It was to be determined which of 13 crystals that contain iodine has an elastic constant C11 of 54 GPa within 2 GPa. Candidates were calculated one after the other using GPAW at the PBEsol level.

For each candidate, the formation energy was determined in earlier calculations. These values are listed in the following table.

| candidate | structure | formation energy (eV/atom) |
|---|---|---|
| Ag3IBr2 | I4/mmm | -0.3463 |
| K4HI3 | P4/mmm | -1.2294 |
| TlPbI3 | cubic perovskite | -0.6316 |
| Ag2PbAsI | P3m1 | -0.1094 |
| RbSnI3 | cubic perovskite | -1.0549 |
| Li2HgI4 | P-42m | -1.0093 |
| TaI4 | P4/mcc | -0.5938 |
| RbSr2AsI2 | P-6m2 | -1.4694 |
| RbGeI3 | cubic perovskite | -0.9661 |
| CuAuI2 | R3m | -0.1436 |
| MgScSe2I | I-4m2 | -1.2342 |
| KTlI2 | P-3m1 | -1.1708 |
| Cd2PI | R3m | -0.2673 |

In earlier results for crystals that contain iodine, candidates with a higher formation energy mostly showed a higher elastic constant C11 as well. The search is directed accordingly.

The first candidate was TaI4, for which an elastic constant C11 of 5 GPa was obtained. The value falls short of the target. Accordingly, Ag2PbAsI, whose formation energy is higher at -0.1094 eV/atom, was calculated next and yielded 66 GPa. A linear estimate from the last two results placed the target at a formation energy of about -0.2047 eV/atom. The nearest candidate left was CuAuI2 (-0.1436 eV/atom), which gave 55 GPa. The target of 54 GPa is met by CuAuI2, with 55 GPa. The search required three runs.